We wanted to find the share of Se replaced by S at which HfPt2TeSe5 (Cm) had a mean nearest-neighbour distance of 2.4869 Å, give or take 0.0060 Å. For that we ran optB88-vdW in CP2K 2026.2. Only the settings 0, 40, 60, 80 and 100 % are admissible for the calculations.

At 100 %, the starting point, the calculation gave 2.4696 Å. That first run, at the outermost setting, gave a value that was too low. Nothing lay past it, so we went the other way to 80 %, and the result was 2.4835 Å. That fell inside the tolerance, and we were done after two runs.